Among 13 crystals that contain nickel, we seek one with a mean nearest-neighbour distance of 2.521 Å to within 0.008 Å, calculating the mean nearest-neighbour distance with PBE in VASP 6.6.1 for one candidate at a time. The table below lists the previously known mean atomic mass of each candidate.

| candidate | structure | mean atomic mass (u) |
|---|---|---|
| Al2NiRu | Heusler | 53 |
| ScNi2Si2 | I4/mmm | 44 |
| MgNiPCl | I-4m2 | 37 |
| Y2Ni12As7 | P-6 | 67 |
| NiCuRu | I4mm | 74 |
| LaNi2SiBi | I4mm | 99 |
| Co2Ni3Si10 | Immm | 38 |
| Al2CoNi2Ge | P4mm | 50 |
| Ni3PtSn4 | R3m | 106 |
| NiCu6Pt | P4/mmm | 79 |
| CoNiRu | P3m1 | 73 |
| Zr2ZnNi2Ge | Amm2 | 73 |
| VFeNiGe | F-43m | 60 |

The choice of candidates is guided by the observation, from earlier results for crystals that contain nickel, that a higher mean atomic mass tends to coincide with a larger mean nearest-neighbour distance.

ScNi2Si2 is calculated first and gives 2.409 Å. As this falls short of the target, a crystal with a higher mean atomic mass is chosen next: CoNiRu, with 73 u, which gives 2.522 Å. This crystal thus satisfies the target, and the search ends after two runs in total.